## Finding a crystal with a given Debye temperature among crystals that contain silicon

We searched 9 crystals that contain silicon for one with a Debye temperature of 532.4 K, within 20.0 K. Each candidate was calculated in turn with PET-OMAD-S in UPET.

Earlier calculations give the mean nearest-neighbour distance of every candidate. These values are listed below.

```
candidate,mean nearest-neighbour distance (Å)
HfSi7C8 (Pm),1.8979
ZrPtSi (Pnma),2.5633
Si4GeSn2C5 (Cm),1.9931
Si3Ge3Pb2 (Cm),2.4640
ZrSi3C4 (Amm2),1.9242
Si4GeC3 (P-43m),1.9936
Si2GeSn (P4/mmm),2.6958
NaLiSi2Ge2N6 (Cm),1.8210
TaWSi2Ge2 (Cmmm),2.6715
```

The choice of candidates followed a trend from earlier results for crystals that contain silicon. In these, the Debye temperature mostly falls as the mean nearest-neighbour distance rises.

The first calculation, for Si3Ge3Pb2, gives 246.6 K.

The value is too low. The next candidate, HfSi7C8, has a smaller mean nearest-neighbour distance of 1.8979 Å and gives 768.6 K.

To lower the result, we chose Si4GeC3, whose mean nearest-neighbour distance is larger (1.9936 Å). This gives 760.9 K.

The search ended without a match. From the results so far and the search rule, the wanted crystal should have a mean nearest-neighbour distance between 1.9936 Å and 2.4640 Å. None of the untried candidates lies in this range. The closest result was that of Si4GeC3, with 760.9 K.